This page tracks a search for the strain along [11-20] under uniaxial stress that brings the minimum direct gap of Mo2TeSeS2 (P3m1) to 0.611 eV within 0.010 eV, with each run done in GPAW 26.7.0 at the PBE+D3(BJ) level. Runs are only possible at the following settings: -2, -1, 0, +1 and +2 %.

The search begins at 0 %, where the value is 0.509 eV.

Since the value is too low and one point alone gives no direction, we try -2 % next, which yields 0.614 eV. This lies within the tolerance of the target, so the search ends here, after two runs.